Selecting a crystal from crystals of space group I4/mmm that contain oxygen by its band gap

The task is to find, among 12 crystals of space group I4/mmm that contain oxygen, a crystal with a band gap of 6.52 eV to within 0.10 eV. Each candidate is calculated in turn with PBE in GPAW 26.7.0. Before these calculations, the structures had been relaxed with PBEsol.

The table below gives the known mean atomic mass of each candidate.

| candidate | mean atomic mass (u) |
|---|---|
| Ba2ZrO4 | 61.4 |
| Ca2GeO4 | 31.0 |
| Hf2GeO6 | 58.4 |
| Ba2HfO4 | 73.9 |
| Ba2SrTi4PbO12 | 47.6 |
| Ba4As2O | 102.2 |
| KCuO | 39.5 |
| InCd2SbO2 | 82.2 |
| HfTiTa2O8 | 59.7 |
| SiO2 | 20.0 |
| Ce2InO2 | 85.4 |
| Ba2TiO4 | 55.2 |

Since earlier results for crystals of space group I4/mmm that contain oxygen show a higher mean atomic mass mostly accompanying a smaller band gap, the search among them relied on this tendency.

The search starts with Ba4As2O, for which the band gap is 0.61 eV. This is too low, so a crystal with a lower mean atomic mass comes next: KCuO, whose mean atomic mass is 39.5 u. It gives 1.30 eV. The value falls short of the target, so the next candidate has a lower mean atomic mass. This is SiO2, with 20.0 u, and it gives 6.57 eV. The search thus ends with this crystal as the one that was sought.